The aim was to find which of 10 crystals that contain arsenic had a volume per atom of 22.175 Å³, within 0.300 Å³. The volume per atom was calculated with PET-MAD-S 1.6 in UPET for one candidate at a time. The candidates are listed below together with their mean atomic mass, which was known in advance.

| candidate | mean atomic mass (u) |
|---|---|
| Al7AsP6 (R3m) | 32 |
| Al3In2As3P2 (Imm2) | 60 |
| Ag3Bi2AsSe6 (P-3m1) | 108 |
| Ga3In2As4N (R3m) | 75 |
| Al5As2P3 (I-4m2) | 38 |
| CdAs (rock salt) | 94 |
| Ga4InSb3As2 (R3m) | 91 |
| ScTaGa2As2 (F222) | 86 |
| PdAs2O6 (P-31m) | 39 |
| Ga5As2P3 (R3m) | 59 |

Among crystals that contain arsenic, a higher mean atomic mass had been found mostly to go with a larger volume per atom in earlier results. The search made use of this trend. The search began with PdAs2O6, which gave a volume per atom of 10.545 Å³. The value lay below the target, so the search moved to a higher mean atomic mass. For Ag3Bi2AsSe6, with 108 u, the calculation gave 23.729 Å³. A linear estimate based on the last two results gave a mean atomic mass of about 100 u. The candidate CdAs, with 94 u, was closest and resulted in 21.891 Å³. With this result the search was complete, as the crystal met the target.